## Searching crystals of space group R3m for a given effective hole mass

The aim is to find, among 15 crystals of space group R3m, a crystal whose effective hole mass is 0.226 mₑ to within 0.030 mₑ. Candidates were calculated one after another using PBE in GPAW. Values of the minimum direct gap from earlier calculations are available for all candidates and are shown in the table.

| candidate | minimum direct gap (eV) |
|---|---|
| CdPbTe2 | 1.304 |
| ScAlSb2 | 1.254 |
| CdPbSe2 | 1.520 |
| Al3In2P5 | 1.615 |
| Si2GeN4 | 2.568 |
| HfSi2GeO8 | 3.842 |
| Ge2SiN4 | 1.912 |
| MgPbSe2 | 1.660 |
| ScGaO3 | 1.930 |
| Zr2NiPtSn2 | 1.035 |
| MgHgS2 | 0.798 |
| NaLaTeSe | 2.300 |
| GeSnS2 | 0.347 |
| ZrSiC2 | 1.032 |
| ZrTiSn2O6 | 2.268 |

Among crystals of space group R3m, a larger minimum direct gap has in earlier results mostly gone together with a larger effective hole mass, and the search makes use of this.

For MgPbSe2, the first candidate, the calculated effective hole mass is 0.656 mₑ. The value lies above the target. MgHgS2, whose minimum direct gap is smaller at 0.798 eV, is therefore calculated next and gives 0.306 mₑ. The last two results define a straight line. It reaches the target at a minimum direct gap of about 0.601 eV. Among those left, GeSnS2 is closest, at 0.347 eV, and gives 0.164 mₑ. The search ends here without a match. Going by the results so far and the rule that guided the search, the wanted crystal should have a minimum direct gap between 0.347 eV and 0.798 eV, but none of the untried candidates falls in that range. The closest result was that of GeSnS2, at 0.164 mₑ.